The task is to find, among 10 crystals that contain copper, one whose minimum optical phonon frequency is 48 cm⁻¹ to within 4 cm⁻¹. Each candidate is calculated in turn with PBEsol in the unnamed code. Before the search, we gather the bulk modulus of each candidate from earlier calculations into a table.

```json
[
  {"candidate": "AlCuPt2", "structure": "I4/mmm", "bulk modulus (GPa)": 221.1},
  {"candidate": "Ti3Cu2Mo", "structure": "P-3m1", "bulk modulus (GPa)": 158.4},
  {"candidate": "AlCuRu2", "structure": "Heusler", "bulk modulus (GPa)": 229.7},
  {"candidate": "Al4CuMo", "structure": "I4/mmm", "bulk modulus (GPa)": 111.3},
  {"candidate": "TiAl4Cu", "structure": "I4/mmm", "bulk modulus (GPa)": 82.6},
  {"candidate": "CuAuPd4Sn2", "structure": "Pmmm", "bulk modulus (GPa)": 161.7},
  {"candidate": "AlCoCuRu", "structure": "P4mm", "bulk modulus (GPa)": 203.3},
  {"candidate": "Al4CuW", "structure": "I4/mmm", "bulk modulus (GPa)": 115.9},
  {"candidate": "Cu2ZnSnS4", "structure": "I-42m", "bulk modulus (GPa)": 80.0},
  {"candidate": "AlCuPd2", "structure": "I4/mmm", "bulk modulus (GPa)": 182.7}
]
```

Earlier calculations on crystals that contain copper show that the minimum optical phonon frequency mostly increases with the bulk modulus. This rule, which we apply only to crystals that contain copper, guides the choice.

We start with AlCuPd2. The calculation gives 121 cm⁻¹. We are above the target, so we move to Al4CuW, with a lower bulk modulus of 115.9 GPa. Its result is 50 cm⁻¹. Since this crystal meets the target, the search is finished after two runs.